### Selecting one of the crystals that contain germanium by its minimum direct gap

Among 11 crystals that contain germanium, we look for one with a minimum direct gap of 1.47 eV ± 0.04 eV. Candidates are calculated one by one with vdW-DF-C09 in SIESTA.

The mean atomic mass of each candidate is known in advance and given below.

```
candidate      structure  mean atomic mass (u)
Si3Ge5               R3m                  55.9
ZnAg2GeTe2Se2         P1                  95.9
CaGe4S5           I4/mmm                  49.1
CdGeN2             I-42d                  53.3
Hf3Ge3N8              R3                  61.8
Li2ZnGeTe2Se2         P1                  70.6
MgGeN2              R-3m                  31.2
Hf2SiGeO8           C2/m                  48.8
GeSnBi4Se8          C2/m                 118.5
GeSnN2              Ima2                  54.8
Ge2Sb2Te4S           R3m                 103.5
```

Among crystals that contain germanium, a higher mean atomic mass has mostly gone with a smaller minimum direct gap in earlier results, and the search uses this. MgGeN2 is calculated first and gives 2.52 eV. This is too high, so the next candidate has a higher mean atomic mass: Li2ZnGeTe2Se2, at 70.6 u. It gives 1.31 eV. A linear estimate from the last two results places the target near a mean atomic mass of 65.4 u. The closest candidate left is Hf3Ge3N8, at 61.8 u, which yields 1.27 eV. Contrary to what its mean atomic mass suggests, the value for Hf3Ge3N8 moved away from the target. Factors other than the mean atomic mass matter, and the search goes on. Since the value falls short of the target, we pick GeSnN2, with a lower mean atomic mass of 54.8 u. Its result is 1.46 eV. This crystal is the one that was looked for, so the search ends after four runs.